### The biaxial strain in the (001) plane needed for a given phonon-limited resistivity at 300 K of TiC (rock salt)

This section finds the biaxial strain in the (001) plane at which the phonon-limited resistivity at 300 K of TiC (rock salt) comes to 14.71 μΩ cm, within 0.20 μΩ cm, using calculations with PBEsol in the unnamed plane-wave code. Calculations are available only at -1.2, 0, +1.2 and +2.4 %.

A first run at +1.2 % yields 13.53 μΩ cm. Too low so far. A second run at +2.4 % is needed to see which way to go, and it gives 14.79 μΩ cm. That is close enough to the target of 14.71 μΩ cm, and the search stops here. By interpolation between the runs, the setting for exactly 14.71 μΩ cm is about +2.32 %.